For Ta2Nb2VN5 (P-6m2), we ask which biaxial strain in the (0001) plane gives a volume per atom of 10.637 Å³, with a tolerance of 0.050 Å³, and answer it with PET-OMAD-S runs in UPET. Runs can be performed at -3, -1.5, 0, +1.5 and +3 %, but not at any intermediate setting.

A first run at −1.5 % gives 10.001 Å³.

Given that stretching a crystal usually gives it more volume, we step from a result that is too low to 0 %. There we find 10.242 Å³.

Fitting a straight line to the last two runs gives about +2.5 %. Running at +3 %, the nearest setting, yields 10.729 Å³.

We narrow the range between 0 % and +3 % with a run at +1.5 %, which gives 10.484 Å³.

No available setting meets the tolerance. The neighbours +1.5 % and +3 % bracket the target of 10.637 Å³, and +3 % comes closest at 10.729 Å³. Linear interpolation puts the target near +2.4 %.